**Screening crystals that contain aluminium by band gap**

Among 10 crystals that contain aluminium, we look for one with a band gap of 1.2 eV ± 0.2 eV. Candidates are calculated one by one with PBEsol in ABINIT 10.8.3.

Earlier calculations give the mean nearest-neighbour distance of each candidate:

```
candidate,structure,mean nearest-neighbour distance (Å)
AlN,zinc blende,1.90
ScAl3Ga4P8,Fmm2,2.38
YScAl2O6,Imm2,1.93
Y6Al2N,Fm-3m,2.56
TaAl6Cu,P4/mmm,2.74
Ta4Al3,P6/mmm,2.63
Y2AlN3,P-3m1,2.28
Sc6Al2O,Fm-3m,2.37
LuYAl2O6,R3,1.99
AlP,NiAs type,2.52
```

Earlier results for crystals that contain aluminium show that those with a larger mean nearest-neighbour distance mostly have a smaller band gap. This guides the choice.

We begin with Ta4Al3. Its band gap comes out as 0.0 eV.

Since the value falls short of the target, we pick Sc6Al2O, with a smaller mean nearest-neighbour distance of 2.37 Å. Its result is 0.0 eV.

The value is too low. Moving to a smaller mean nearest-neighbour distance, we take Y2AlN3, whose mean nearest-neighbour distance is 2.28 Å, and obtain 0.4 eV.

The result lies below the target. A crystal with a smaller mean nearest-neighbour distance comes next, LuYAl2O6 (1.99 Å), and gives 4.1 eV.

No untried candidate has a mean nearest-neighbour distance between 1.99 Å and 2.28 Å, which is where the results and the search rule place the wanted crystal. The search therefore stops here. Of all results, the one for Y2AlN3 came closest, with 0.4 eV.